Using PBEsol in SIESTA, we searched for the strain along [100] under uniaxial stress at which the uniaxial stress of NaMgBO3 (C2/c) came to -1.0 GPa, within 0.2 GPa. The only settings at which runs could be carried out were -1, -0.5, +0.5 and +1 %.

The search began at -1 %, with a result of -2.0 GPa.

At this point the value was too low. From physics, more stretching needs more tensile stress. Following this, +0.5 % was run next and gave 1.0 GPa.

The last two runs, joined by a straight line, pointed to about -0.50 %. Since the nearest available setting was -0.5 %, the run was made there. It gave -1.0 GPa.

The result was within the tolerance, and the search ended here after three runs.

All the runs described above are listed in the table below, in the order in which they were carried out.

| strain (%) | uniaxial stress (GPa) |
|---|---|
| -1 | -2.0 |
| 0.5 | 1.0 |
| -0.5 | -1.0 |